Finding the biaxial strain in the (11-20) plane that gives Si2Ge3C (P3m1) a set volume per atom

We sought the biaxial strain in the (11-20) plane at which the volume per atom of Si2Ge3C (P3m1) reached 18.447 Å³ to within 0.040 Å³, using PBEsol calculations in GPAW 26.7.0. Runs were possible only at -1, 0, +1 and +2 %.

We started at 0 %, which gave 18.219 Å³.

The result so far was too low. It is known that stretching a crystal usually gives it more volume, so +2 % was chosen next and gave 18.738 Å³.

Following a straight line through the previous two runs to about +0.9 %, we ran at the nearest setting, +1 %, and obtained 18.474 Å³.

The value was within the tolerance, which ended the search.